Selection by Debye temperature within a set of crystals that contain silicon

To determine which of 16 crystals that contain silicon has a Debye temperature of 469.26 K (tolerance 10.00 K), successive PBEsol calculations were performed in the unnamed plane-wave code, one candidate at a time.

The mean atomic mass, which is already known for every candidate, is listed below.

| candidate | structure | mean atomic mass (u) |
|---|---|---|
| Si2Ge3SnN8 | Pm | 36.1 |
| ZrTaVSi6 | P2 | 54.6 |
| ScPdSi | P-62m | 59.8 |
| CoMoSi4 | P4/mmm | 44.5 |
| Mn3Fe6Si2Ge | Immm | 52.4 |
| TaW2Si6 | Fmmm | 79.7 |
| Si3GeN4O2 | P1 | 24.5 |
| Mg4SiSnO8 | F-43m | 26.6 |
| NbMoSi4 | P4/mmm | 50.2 |
| Ti3Mo3Si4 | Amm2 | 54.4 |
| Si3Sn | R3m | 50.7 |
| Si2Ge2SnC | P3m1 | 55.4 |
| TiTa2Si2 | P4/mbm | 93.2 |
| Si5SnN8 | Pm | 26.5 |
| Lu2Si2O7 | P2_1/m | 47.1 |
| CoNi2Mo2Si4 | P3m1 | 53.4 |

Earlier data for crystals that contain silicon suggest that the mean atomic mass and the Debye temperature vary in opposite directions: where the mean atomic mass is higher, the Debye temperature is mostly lower. The choice of candidates followed this pattern.

For the first candidate, Si2Ge2SnC, the calculation gave 427.77 K.

With the result below the target, the search moved to Lu2Si2O7, whose mean atomic mass is lower at 47.1 u, and obtained 464.17 K.

This crystal thus satisfies the target of 469.26 K and concludes the search.